This entry determines, by rev-vdW-DF2 calculations in Quantum ESPRESSO, the biaxial strain in the (110) plane at which Rb2S (antifluorite) attains a minimum direct gap of 2.256 eV within 0.010 eV. Before these calculations I relaxed the crystal structures with a different method, PBEsol. Calculations can be done at -1.2, 0, +1.2 and +2.4 % and at no other settings.

The run at 0 % comes first and gives 2.287 eV. Too high. To find the direction I need a second point, and at +1.2 % I obtain 2.222 eV. Since the settings 0 % and +1.2 % are adjacent and bracket 2.256 eV without either coming within the tolerance, no setting satisfies the target. I take 0 %, with 2.287 eV, as the closest result. Linear interpolation between the two suggests about +0.6 %.